At which share of S replaced by Se does the refractive index at 589 nm of CuInS2 (P-4m2) reach 2.917, within 0.020? Calculations with r2SCAN (shifted to the B3LYP gap) in VASP answer this. A run can be set up at 0, 12.5, 62.5 and 87.5 %, but not at any other setting.

At 0 %, the first value is 2.651. The first run used a setting at one end of the range, and its result was too low. Only settings on one side of it remain. The next run uses 62.5 % and gives 2.910. This is within the tolerance. The search is complete.